This section determines the biaxial strain in the (10-10) plane at which the volume per atom of Cs3AgO (P6_3/mmc) reaches 36.6 Å³, within 0.1 Å³, using MACE-MPA-0+D3(BJ) calculations in MACE. Calculations are available only at the settings -3, -2, -1 and 0 %.

At -1 %, the initial run gives 37.3 Å³. The value obtained so far is too high. Since stretching a crystal usually gives it more volume, the next run uses -3 %, which gives 36.0 Å³. A straight line through the last two runs reaches the target at about -2.1 %. The nearest available setting is -2 %, which gives 36.6 Å³. The result therefore matches the target of 36.6 Å³ within the tolerance, and no further runs are needed.